### Selecting the pressure for a given volume per atom in CaTi2PbO6 (P4/mmm)

Calculations with SevenNet-0 in SevenNet are used to find the pressure at which the volume per atom of CaTi2PbO6 (P4/mmm) matches 12.02 Å³, with a tolerance of 0.01 Å³. Runs were possible at 0, 1.5, 3 and 4.5 GPa only, and the discussion below is confined to these settings.

A first run is made at 0 GPa, yielding 12.12 Å³. At 1.5 GPa, the calculation gives 12.02 Å³. This setting was selected because the preceding value was too high and because pressure lowers the volume per atom. This lies within the tolerance, and the search therefore ends after two runs.